Using HSE06@PBE in GPAW 26.7.0, I searched for the strain along [001] under uniaxial stress at which Si2GeN4 (P2_1/m) has a band gap of 4.96 eV, to within 0.01 eV. The crystal structures were relaxed beforehand with PBE, not with the method used here. The available runs cover -0.5, 0, +0.5 and +1 % and nothing in between.

Starting at 0 %, I obtain 5.00 eV. The value is too high. With a single run I cannot tell the direction, so I make a second run at +1 %, which gives 4.91 eV.

From a straight line through the last two runs I expect the target near +0.44 %, so I go to +0.5 %, the closest available. The result is 4.96 eV. This lies close enough to the target of 4.96 eV, and I stopped after three runs.